## Picking out one of the films that contain tungsten by its surface energy

The question is which of 11 films that contain tungsten has a surface energy of 1.11 J/m², within 0.08 J/m². We calculate the surface energy with r2SCAN in VASP 6.6.1, one candidate at a time. Each candidate's mean nearest-neighbour distance is already known from earlier calculations, and the table shows them.

| candidate | crystal structure | film | mean nearest-neighbour distance (Å) |
|---|---|---|---|
| CaWO4(101) | I4_1/a | 9.5 Å | 1.8852 |
| Ta2WMoSi8(010) | Cmm2 | 12.0 Å | 2.5384 |
| W2Si3Ge(010) | Amm2 | 4.6 Å | 2.5361 |
| VWGe4(110) | C2/m | 9.1 Å | 2.6068 |
| Ta2W2Mo(010) | Cm | 6.7 Å | 2.7176 |
| NbWGe4(100) | C2/m | 12.5 Å | 2.6779 |
| Ti2NbWO8(001) | Immm | 3.4 Å | 1.9238 |
| WSiC2(11-20) | R3m | 9.3 Å | 1.8957 |
| WMo2(010) | Fmmm | 11.1 Å | 2.6729 |
| W3Mo4(110) | C2/m | 8.6 Å | 2.6093 |
| WGe2(100) | I4/mmm | 5.0 Å | 2.5420 |

Earlier results for films that contain tungsten show that those with a larger mean nearest-neighbour distance mostly have a higher surface energy. That gives us a way to choose the next candidate. First we calculate WGe2(100). The result is 1.79 J/m². The value is above the target, so we move to W2Si3Ge(010), with its smaller mean nearest-neighbour distance of 2.5361 Å. It gives 2.16 J/m². Against what the rule of thumb suggests, W2Si3Ge(010) takes us further from the target, which shows the mean nearest-neighbour distance isn't the whole story. Since that's too high, we look for a smaller mean nearest-neighbour distance. For Ti2NbWO8(001) the mean nearest-neighbour distance is 1.9238 Å, and the result is 1.13 J/m². That is within the tolerance, so this crystal is the one we were looking for, found after three runs.